The target was a band gap of 0.51 eV for GeSn3O8 (P2), within 0.01 eV, reached by varying the strain along [010] under uniaxial stress. The calculations used PBE in SIESTA. Runs were possible only at -1, 0, +1 and +2 %.

The first run, at 0 %, gave 0.54 eV. Too high, but one point did not fix the direction. A second run at −1 % gave 0.57 eV.

A linear estimate from the last two runs put the target near +1.0 %. The run at +1 %, the closest setting available, gave 0.51 eV. The result fell inside the tolerance, so no further runs were made. The search took three runs.